This memo tracks a search: for NbWO4 (Cmmm), what biaxial strain in the (001) plane brings the mean nearest-neighbour distance to 2.0301 Å within 0.0020 Å? Each run uses PBE in the unnamed code. Keep in mind that the calculations can only be done at 0, +1, +2 and +3 %.

First up is 0 %, giving 2.0064 Å. So far the result is too low. We know that stretching a crystal usually moves its atoms apart, so that points to +2 % as the next setting. It gives 2.0311 Å. The search ends here, since this is within the tolerance. Total: two runs. An interpolation between the runs gives about +1.92 % as the setting for exactly 2.0301 Å.